For In4Ni7Au (P-6m2), the pressure is varied until the lattice parameter c comes within 0.020 Å of 10.257 Å, with each setting calculated in Quantum ESPRESSO at the PBEsol level. Calculations can be performed only at 0, 4, 8, 12 and 16 GPa.

The search is started at 4 GPa, where 10.426 Å is found.

Because pressure usually shortens the lattice parameters and the current value is too high, 8 GPa is chosen for the next run. It yields 10.338 Å.

A linear estimate places the target at about 11.7 GPa. Since 12 GPa is the nearest setting available, the next run is made there, with a result of 10.262 Å.

This result is accepted as within the tolerance, and the search is concluded.